## Identification of a crystal with a given density among crystals that contain silicon

One of 8 crystals that contain silicon is to be identified whose density comes to 7.339 g/cm³, within 0.300 g/cm³. The candidates are calculated in turn with BLYP+D3(BJ) in the unnamed plane-wave code.

Known values of the mean atomic mass for the candidates are as follows.

```
candidate,structure,mean atomic mass (u)
Ti3Si,Fm-3m,42.92
Ni2Si,Pnma,48.49
SiC,P6_3mc,20.05
WSi2,P6_222,80.00
WSi2,I4/mmm,80.00
Mn3Si,Fm-3m,48.22
MgSi,P4/mmm,26.20
Si3N4,P-43m,20.04
```

Earlier results for crystals that contain silicon show that those with a higher mean atomic mass mostly have a higher density. This guides the choice of the next candidate.

1. For Ti3Si, the first candidate, the calculation gives 5.009 g/cm³.
2. Being below the target, the result points to a crystal with a higher mean atomic mass. For Ni2Si, with 48.49 u, the calculation gives 7.532 g/cm³.

With this result the search among the crystals is complete, after two runs.